**Search over number of layers for a target band gap of ZrSe2 (CdI2 type)**

Which number of layers gives ZrSe2 (CdI2 type) a band gap of 0.28 eV, within 0.01 eV? Runs with optB86b-vdW in VASP settle it. Relaxation of the structures had been done earlier, with rev-vdW-DF2. The available settings are 1, 2, 3 and 4 layers, and no others.

The run at 1 layer comes first and returns 0.44 eV. Since the first run, at an extreme setting, came out too high, the search can only move in one direction. 2 layers is next and yields 0.35 eV. The step was in the right direction but fell short. Continuing to 3 layers gives 0.31 eV. The change helped but was not enough. At 4 layers, further along, the result is 0.28 eV. That meets the target 0.28 eV within the tolerance. Search complete after four runs.